**Search among crystals of four elements for a chosen elastic constant C33**

This entry searches 11 crystals of four elements for an elastic constant C33 of 109 GPa, within 6 GPa. Each candidate is calculated in turn with MACE-MPA-0+D3(BJ) in MACE 0.3.16. Earlier calculations give the volume per atom of each candidate. They are listed below.

| candidate | structure | volume per atom (Å³) |
|---|---|---|
| Mg2Zn4Te3Se3 | P3m1 | 26.8 |
| LaTaSn2O6 | R-3 | 15.5 |
| Mg3ZnSi2O8 | P-3m1 | 10.6 |
| Y2GaInS6 | P-6m2 | 23.4 |
| LaSc2GaO6 | R3 | 12.1 |
| MgSc2SnO6 | P-6m2 | 12.1 |
| Al2GaInSb4 | P-42m | 30.2 |
| AlCd2AgTe4 | I-42m | 32.6 |
| ScGaIn2Sb4 | P3m1 | 33.2 |
| ZnCd4TeSe4 | R3m | 28.8 |
| BaYbPI | R3m | 33.2 |

Within crystals of four elements, the elastic constant C33 is mostly lower where the volume per atom is larger. Earlier results show this trend. It guides which candidate comes next.

First candidate: Mg2Zn4Te3Se3, with an elastic constant C33 of 91 GPa.

The value falls short. Moving to a smaller volume per atom, the next candidate is Y2GaInS6 (23.4 Å³). It gives 100 GPa.

Too low. LaTaSn2O6 is chosen next for its smaller volume per atom of 15.5 Å³. The result is 113 GPa.

This crystal is the match. The search took three runs.